The question addressed here is which of 11 films with (0001) faces reaches a minimum direct gap of 3.61 eV, allowing a deviation of 0.10 eV. Candidates were calculated singly with PBEsol in Quantum ESPRESSO 7.5. Values of the mean nearest-neighbour distance from earlier calculations are available for all candidates and are shown in the table.

```
candidate       crystal structure                    film  mean nearest-neighbour distance (Å)
CaMg2Sb2(0001)                  –  8 Å, Mg at the surface                                 2.85
MgSnO3(0001)                  R-3                  18.8 Å                                 2.02
In2S3(0001)                  R-3c                   5.9 Å                                 2.45
Al2O3(0001)                P3_121                  11.0 Å                                 1.72
Sr3AlN3(0001)              P6_3/m                   5.3 Å                                 2.15
SrCd2As2(0001)              P-3m1                   7.3 Å                                 2.74
Al3GaO6(0001)                   –  9 Å, Ga at the surface                                 1.82
CaCd2Sb2(0001)                  –  8 Å, Cd at the surface                                 2.84
Ba3GaN3(0001)              P6_3/m                  11.4 Å                                 2.23
TiZnO3(0001)                  R-3                  13.8 Å                                 1.89
Bi2O3(0001)                  R-3c                   9.2 Å                                 2.20
```

Among films with (0001) faces, a larger mean nearest-neighbour distance has in earlier results mostly gone together with a smaller minimum direct gap, and the search makes use of this. Starting with Ba3GaN3(0001), the result is 0.74 eV. The value lies below the target. Al2O3(0001), whose mean nearest-neighbour distance is smaller at 1.72 Å, is therefore calculated next and gives 3.65 eV. The result falls within the tolerance, so this crystal is the one that was looked for, and the search ends after two runs.